The task is to identify which of 8 crystals of space group P1 that contain sulfur has a density of 4.293 g/cm³, within 0.100 g/cm³. The density is calculated for one candidate at a time with PET-OMAD-S+D3(BJ) in UPET.

Each candidate is listed below together with its known mean atomic mass.

| candidate | mean atomic mass (u) |
|---|---|
| SiGe3Se4S4 | 57.5 |
| H2SO3 | 13.7 |
| ZnCu2SnSe2S2 | 66.7 |
| ZnCu2SnSe3S | 72.5 |
| MgZnSi2S6 | 33.8 |
| Si3GeSe4S4 | 50.1 |
| ZnCu2SnSeS3 | 60.8 |
| SiGeSe2S2 | 53.8 |

For crystals of space group P1 that contain sulfur, earlier results indicate that the density is mostly higher where the mean atomic mass is higher. This trend is used to select the next candidate.

The first candidate is ZnCu2SnSe2S2, whose density comes out as 5.466 g/cm³.

The result lies above the target, so Si3GeSe4S4 is taken next because of its lower mean atomic mass of 50.1 u. It gives 3.764 g/cm³.

Drawing a straight line through the two most recent results gives a mean atomic mass of roughly 55.3 u. Among those left, SiGeSe2S2 (53.8 u) is nearest and yields 3.993 g/cm³.

Using a linear estimate from the last two results, the target corresponds to a mean atomic mass of about 58.6 u. SiGe3Se4S4 is closest with 57.5 u, and its calculation yields 4.224 g/cm³.

This crystal meets the target of 4.293 g/cm³ within the tolerance and is the one sought.